# Setting the volume per atom of Si3Ge (P3m1) by varying the pressure

We ask at which pressure the volume per atom of Si3Ge (P3m1) reaches 21.22 Å³, within 0.03 Å³. We answer this with SevenNet-l3i5 calculations in SevenNet. Calculations are available only at 0, 0.5, 1 and 2 GPa.

At 2 GPa, the first calculation yields 20.74 Å³. The current result is too low. It is known that pressure lowers the volume per atom. This points to 1 GPa, which yields 20.98 Å³. Fitting a straight line to the last two points gives roughly 0.00 GPa. The nearest setting we can use is 0 GPa. It returns 21.24 Å³. This agrees with the target within the tolerance, and the search ends.